The target is a volume per atom of 42.8 Å³ ± 0.1 Å³ for Cs4ZrHfI12 (R-3m). The required biaxial strain in the (10-10) plane is found from PBEsol runs in the unnamed code. The accessible settings are restricted to -2, -1, 0, +1 and +2 %.

We begin at 0 % and obtain 42.6 Å³.

The current value is too low, and stretching a crystal usually gives it more volume. The search therefore moves to +1 %, with 43.2 Å³. Settings 0 % and +1 % are neighbours whose results enclose the target of 42.8 Å³. Neither is within tolerance, so no setting qualifies. The closest result, 42.6 Å³, comes from 0 %. A linear estimate places the target at about +0.3 %.